The goal is a volume per atom of 25.413 Å³ for SiGe5Sn2 (P3m1), within 0.040 Å³, by adjusting the biaxial strain in the (0001) plane. The runs below were done with GFN1-xTB in tblite. The set of settings is fixed at -2.4, -1.6, -0.8 and 0 %, and runs outside that set are not possible.

The first run, at 0 %, gives 25.967 Å³.

So far the result is too high, and because stretching a crystal usually gives it more volume, the search moves to −0.8 %. That run gives 25.694 Å³.

A straight line through the last two runs reaches the target at about −1.62 %. The nearest available setting is −1.6 %, which gives 25.438 Å³.

That is within tolerance of the target, so the search stops here.